## Selecting from crystals of two elements by volume per atom

The aim was to find, among 12 crystals of two elements, a crystal with a volume per atom of 13.58 Å³ within 0.70 Å³. Calculations used rev-vdW-DF2 in VASP, one candidate after another.

The known mean atomic mass of every candidate is listed below.

```
candidate,structure,mean atomic mass (u)
YIn,CsCl type,101.86
HC,P-3m1,6.51
CuO,P3_221,39.77
Ta5Mo,Cmmm,166.78
AlSe,P6_3/mmc,52.98
GeTe,Pnma,100.11
Pb2O3,Cmcm,92.48
HgS,I4/mmm,116.33
GaSb,zinc blende,95.74
ReO3,ReO3 type,58.55
TaS2,Pa-3,81.69
SnF2,P2_12_12_1,52.24
```

Among crystals of two elements, a higher mean atomic mass mostly goes with a larger volume per atom, according to earlier results. This trend guided the search.

1. We began with GaSb, which gives 29.40 Å³.
2. The value is too high. The next candidate, HC, has a lower mean atomic mass of 6.51 u and gives 6.38 Å³.
3. A straight line through the last two results puts the target at a mean atomic mass of about 34.42 u. Of the remaining candidates, CuO comes nearest (39.77 u). It gives 9.50 Å³.
4. A straight line through the last two results points to a mean atomic mass near 83.26 u. The nearest candidate left is TaS2 (81.69 u), and it gives 18.49 Å³.
5. The linear estimate for the mean atomic mass is 58.79 u. Among those left, ReO3 is closest, at 58.55 u. Its value is 13.55 Å³.

It is therefore the crystal we were looking for. The search took five runs.